### Finding the share of Se replaced by Te that gives HfSn2Se6 (single layer) a chosen mean nearest-neighbour distance

At what share of Se replaced by Te does the mean nearest-neighbour distance of HfSn2Se6 (single layer) reach 2.699 Å, within 0.005 Å? Calculations with PET-MAD-S 1.6 in UPET 0.3.1 answer this. Runs are possible only at 0, 16.7, 50 and 83.3 %.

We start at 16.7 % and get 2.711 Å. The value is too high. One run cannot tell the direction. We try 0 % next and get 2.699 Å. Close enough to the target of 2.699 Å. The search ends after two runs.